The strain along [0001] under uniaxial stress at which VWCN (R3m) reaches a chosen transverse strain

For VWCN (R3m), the transverse strain is to be brought to 0.25 %, within 0.05 %, by choosing the strain along [0001] under uniaxial stress. Calculations with PBEsol in SIESTA at different settings settle the question. Here the available settings are -2, -1, +1 and +2 %, and results exist for no others.

At -2 %, the first run gives a value of 0.52 %. We know that a crystal that is stretched in one direction usually shrinks across it. With the value so far too high, this tells us to continue with +1 %, and that run yields -0.23 %. On a straight line through the last two points, the target lies at about -0.9 %. The closest setting we can use is -1 %, and there the result is 0.25 %. This is within the tolerance, so the search ends here after three runs.